We want the biaxial strain in the (001) plane that brings the electronic permittivity of GaP (zinc blende) to 10.454, with a tolerance of 0.007. To find it, we run calculations with PBE in VASP 6.6.1 at several settings. The available settings are limited to -3, -2, -1 and 0 %.

The first run, at 0 %, gives 10.640. We began at one end of the range and got a value above the target. The search can only continue in one direction now. Trying -1 % gives 10.542.

A straight line through the last two runs reaches the target at about -1.9 %. The nearest available setting is -2 %, and it gives 10.475. The last step went the right way but not far enough, so we go further to -3 %. This gives 10.438. Neither -3 % nor -2 % gives a result within the tolerance, although the target of 10.454 lies between them and they are neighbouring settings. The nearer one is -3 %, at 10.438. If we join the two results with a straight line, the target is reached at about -2.6 %.